This search looked for the biaxial strain in the (001) plane that gave Co6Pd (C2/m) a strain normal to the plane of 2.7 %, within 0.3 %. The strain normal to the plane was calculated with PBEsol, using VASP. Calculations could be done only for the settings -2.4, -1.2, +1.2 and +2.4 %, and no values between or beyond these were available.

I started at +2.4 %, which gave -2.5 %. At this point the value was too low. From physics, a crystal that is stretched in a plane usually gets thinner across it. Following this, +1.2 % was run next and gave -1.2 %. From a straight line through the two most recent runs, the target lay at about -2.4 %. The next run was made at -2.4 %, the nearest available setting, and gave 2.7 %. Since this lay within the tolerance, no further runs were needed, and three runs had been made in total.

For reference, the runs from this section were collected in the following table in the order they were made.

```
strain (%)  normal strain (%)
2.4                      -2.5
1.2                      -1.2
-2.4                      2.7
```